Which pressure yields the wanted density in Ga5Sb4P (P4/mmm)

At what pressure does the density of Ga5Sb4P (P4/mmm) reach 7.23 g/cm³, within 0.03 g/cm³? Calculations with r2SCAN in the unnamed code answer this. Calculations can be done for 0, 1.5, 3, 4.5 and 6 GPa and for no other setting.

The first run, at 1.5 GPa, gives 6.80 g/cm³.
The result is too low, and pressure raises the density. So 4.5 GPa is the next setting. It yields 7.12 g/cm³.
A straight line through the last two runs reaches the target near 5.5 GPa. The nearest available setting is 6 GPa, which gives 7.25 g/cm³.
Close enough to the target of 7.23 g/cm³. The search ends after three runs.